For Lu2YScO6 (R32), we seek the pressure at which the density equals 7.28 g/cm³ within 0.03 g/cm³, using MACE-MPA-0 calculations in MACE. For reference, the available settings are 0, 3, 6 and 12 GPa, and no others.

We begin at 0 GPa, which gives 6.98 g/cm³. The current value is too low. From physics, pressure raises the density, so the search steps to 3 GPa. This gives 7.14 g/cm³. The last two points define a straight line that meets the target at about 5.6 GPa. At 6 GPa, the closest available setting, the value is 7.29 g/cm³. That is close enough to the target of 7.28 g/cm³, and the search stops here.